**Which of the crystals of three elements has the formation energy we want?**

The question is which of 13 crystals of three elements has a formation energy of -0.885 eV/atom, to within 0.060 eV/atom. To answer it, we calculate the formation energy candidate by candidate, using PBEsol in VASP.

The mean atomic mass is already known for every candidate. Here it is:

```
candidate  structure  mean atomic mass (u)
Cu2AuSn       P4/mmm                   111
ZnCd2Se3        P3m1                    88
Mn2NiPt         Cmmm                    91
CrSnO5            Pm                    36
TiNi4Mo        F-43m                    63
FeCo2Ni3        P4mm                    58
TiAlW4          Cmme                   135
In2Co3Ni        Amm2                    78
ZrTiSi2       P2_1/m                    49
Mg4HgTe5         R3m                    94
Mn2Ni3Pd3       P4mm                    76
Na2RuO3         C2/m                    33
DyFeCo4        P-6m2                    76
```

Earlier results tell us something useful about crystals of three elements: when the mean atomic mass is higher, the formation energy is mostly higher as well. This guides which candidate we pick.

For Mg4HgTe5, the first one we try, the formation energy is -0.681 eV/atom.

Since the result is too high, the next candidate should have a lower mean atomic mass. We take ZnCd2Se3 (88 u) and get -0.572 eV/atom.

This time the rule of thumb did not work: the result for ZnCd2Se3 moved away from the target. Other things besides the mean atomic mass matter, and the search goes on. We are above the target, which points to a lower mean atomic mass. The next candidate is Mn2Ni3Pd3, with a mean atomic mass of 76 u, and it gives -0.101 eV/atom.

Here the rule of thumb fails, since Mn2Ni3Pd3 gives a value further from the target. The mean atomic mass is not all that matters, so we keep searching. To bring the value down, we go to a crystal with a lower mean atomic mass: CrSnO5, at 36 u. This gives -1.444 eV/atom.

A straight line through the last two results puts the target at a mean atomic mass of about 53 u. Of the crystals left, ZrTiSi2 comes nearest, with 49 u, and it gives -0.905 eV/atom.

This crystal matches the target of -0.885 eV/atom, so we are done after five runs.